Which of 10 crystals that contain molybdenum has an effective hole mass of 0.685 mₑ, within 0.020 mₑ? Each candidate is calculated in turn. The calculations use LDA in Quantum ESPRESSO. The structures used here come from an earlier relaxation with PBE+D3(BJ).

The minimum direct gap of every candidate is known from earlier calculations. It is listed below.

```
candidate	minimum direct gap (eV)
WMo3S8 (P-6m2)	1.583
MoSe2 (P6_3/mmc)	1.455
MoTeSe (Cm)	0.932
Mo2TeSe3 (P3m1)	1.108
MoTeSe (P6_3mc)	1.288
Mo4Te3Se5 (P3m1)	0.912
W2Mo2TeSe7 (P3m1)	0.995
MoSeS (P-3m1)	1.583
W3MoSe2S6 (P3m1)	1.146
WMo3S8 (Imm2)	1.462
```

Earlier results for crystals that contain molybdenum show a trend. Those with a larger minimum direct gap mostly have a smaller effective hole mass. This guides the choice. The rule applies only to crystals that contain molybdenum.

The first candidate is MoTeSe (Cm). Its effective hole mass comes out at 1.346 mₑ. The result is above the target. So a crystal with a larger minimum direct gap comes next: WMo3S8 (P-6m2), at 1.583 eV. It yields 0.699 mₑ. That is the crystal looked for. No further candidates are needed.